The goal is the strain along [0001] under uniaxial stress at which PtMoS4 (P-3m1) has a transverse strain of 0.209 %, to within 0.020 %. Runs use PBE+D3(BJ) in GPAW. Runs are restricted to -2, -1, +1 and +2 %, and no other settings can be requested.

At -1 %, the calculation gives 0.097 %. So far the result is too low. It is known that a crystal that is stretched in one direction usually shrinks across it, so -2 % is the next setting to try. It gives 0.203 %. The result lies within the tolerance, and the search ends after two runs.